## Finding the biaxial strain in its plane that gives Ga2In2Se3S (single layer) a target band gap

The aim of this search is to find the biaxial strain in its plane at which the band gap of Ga2In2Se3S (single layer) reaches 1.900 eV, within 0.010 eV. The question is answered with PBEsol calculations in GPAW 26.7.0. For this question, the available settings are -1.5, -0.75, 0, +0.75 and +1.5 %. Runs at any setting in between cannot be made.

At 0 %, the first run gives a value of 1.767 eV. The value lies below the target. Since one run alone does not indicate the direction to take, a second calculation is done at −1.5 %, which gives 1.923 eV. The runs at −1.5 % and 0 % fall on either side of the target, and so −0.75 %, lying between them, is chosen next. It yields 1.898 eV. The value now agrees with the target of 1.900 eV within the tolerance, and the search is complete after three runs. A closer estimate follows from interpolating between the runs, which gives about −0.810 % for exactly 1.900 eV.

The following table gathers the runs described above and gives them in the order in which they were done.

\begin{tabular}{lr}
\hline
strain (\%) & band gap (eV) \\
\hline
0 & 1.767 \\
-1.5 & 1.923 \\
-0.75 & 1.898 \\
\hline
\end{tabular}